### Biaxial strain in the (110) plane and the density of states near the Fermi level of Fe2Co3Ni3 (P4mm)

This section determines the biaxial strain in the (110) plane at which Fe2Co3Ni3 (P4mm) has a density of states near the Fermi level of 0.851 states/eV per atom, within 0.007 states/eV per atom, using PBEsol in Quantum ESPRESSO 7.5. For this search, the permitted settings are 0, +1.5, +3 and +4.5 % and no others.

The search begins at 0 %, which gives 0.771 states/eV per atom. Because the opening run already used the outermost setting and came out too low, the search could move in one direction only. The next run used +1.5 %, with the result 0.804 states/eV per atom. Drawing a straight line through the last two results puts the target near +3.6 %, so the next run is at +3 %. It gives 0.854 states/eV per atom. With this, the search is complete after three runs.